This search runs through 15 crystals of space group Pmmm, one calculation at a time, until one has a formation energy of -0.67 eV/atom, within 0.10 eV/atom. All calculations use PBE in VASP.

The starting point is the mean nearest-neighbour distance of each candidate, which earlier calculations have already supplied:

\begin{tabular}{lr}
\hline
candidate & mean nearest-neighbour distance (Å) \\
\hline
AgIrRu2 & 2.635 \\
HfNbSiGe & 2.667 \\
NbWMo6 & 2.746 \\
Hf2NbMoSi4 & 2.610 \\
ScVB4 & 1.955 \\
Sc2PBr2Cl & 2.621 \\
Al8CoNi7 & 2.497 \\
Cr3GeO8 & 1.908 \\
Ti3TaSi2Ge2 & 2.616 \\
Ga2Co3Ag3 & 2.596 \\
BaSrZrHfO6 & 2.258 \\
Mn2Al4NiHg & 2.617 \\
SnPb3F10 & 2.354 \\
NbVO4 & 1.993 \\
CoCuPt2 & 2.656 \\
\hline
\end{tabular}

In earlier results for crystals of space group Pmmm, the mean nearest-neighbour distance and the formation energy have mostly risen together, so that a larger mean nearest-neighbour distance meant a higher formation energy. The search follows this trend.

1. The calculation for Hf2NbMoSi4, the first candidate, gives -0.28 eV/atom.
2. Too high, so we move to a smaller mean nearest-neighbour distance. The choice is Ga2Co3Ag3, whose mean nearest-neighbour distance is 2.596 Å, and its result is 0.15 eV/atom.
3. The rule of thumb does not hold for Ga2Co3Ag3, whose result moved away from the target. Other things besides the mean nearest-neighbour distance matter, so the search continues. To bring the value down toward the target, we take Al8CoNi7, with a smaller mean nearest-neighbour distance of 2.497 Å. Its result is -0.65 eV/atom.

The target of -0.67 eV/atom has now been reached closely enough, and this crystal ends the search after three runs.